# Search for a specific maximum zone-centre phonon frequency without LO shift among crystals of four elements

Which of the 13 crystals of four elements has a maximum zone-centre phonon frequency without LO shift within 20 cm⁻¹ of 418 cm⁻¹? I calculated the candidates in turn with PET-OMat-S, using UPET. The table below gives the volume per atom of the candidates, taken from earlier calculations.

| candidate | structure | volume per atom (Å³) |
|---|---|---|
| ZnCu2PbS4 | I-4 | 21.2 |
| MgZn3CdTe5 | R3m | 31.9 |
| Co2Ni2Si7Ge | Fmm2 | 13.3 |
| K4MnPtF12 | R-3m | 16.7 |
| Al3Ga2As4N | I-4m2 | 20.2 |
| Y2MnNiPb2 | P-4m2 | 23.4 |
| AlRuBi2O6 | Fm-3m | 11.7 |
| TiNi6Si3Ge3 | P-6m2 | 12.7 |
| MgPb3Te2Se2 | P3m1 | 39.7 |
| Ba2AlPSe6 | P4/mmm | 26.0 |
| TiTa2Nb2N5 | R-3m | 10.7 |
| CoNiPtSi6 | I4mm | 14.1 |
| CoNiPCl | P3m1 | 15.6 |

Earlier results for crystals of four elements show that those with a larger volume per atom mostly have a lower maximum zone-centre phonon frequency without LO shift, and this is used to guide the choice of candidates.

For the first candidate, MgPb3Te2Se2, the maximum zone-centre phonon frequency without LO shift comes out as 256 cm⁻¹. Too low, so Ba2AlPSe6 was next, as its volume per atom of 26.0 Å³ is smaller. The result was 234 cm⁻¹. For Ba2AlPSe6, the outcome departed from the target instead of approaching it, indicating that the volume per atom is only a rough guide. Since the result is below the target, I chose a crystal with a smaller volume per atom, namely CoNiPCl (15.6 Å³), which gave 423 cm⁻¹. The result agrees with 418 cm⁻¹, which identifies this crystal as the one sought.